Finding the right strain along [001] under uniaxial stress for a target uniaxial stress of Ge5C3 (P-43m)

At what strain along [001] under uniaxial stress is the uniaxial stress of Ge5C3 (P-43m) equal to 3.722 GPa, within 0.400 GPa? We settle this with PET-OMat-S calculations in UPET 0.3.1. In this set of calculations, runs are possible at -2, -1, +1 and +2 % and nowhere in between.

Our first calculation is at -2 %, and it gives -3.385 GPa.

So far the result is too low. We know that more stretching needs more tensile stress. That points us to +1 %, and this run gives 1.835 GPa.

From a linear estimate, the target should lie near +2.1 %. The closest setting available is +2 %, giving 3.648 GPa.

That meets the target, so we stop after three runs.

The following table gathers the runs discussed above and keeps the order in which they were run.

| strain (%) | uniaxial stress (GPa) |
|---|---|
| -2 | -3.385 |
| 1 | 1.835 |
| 2 | 3.648 |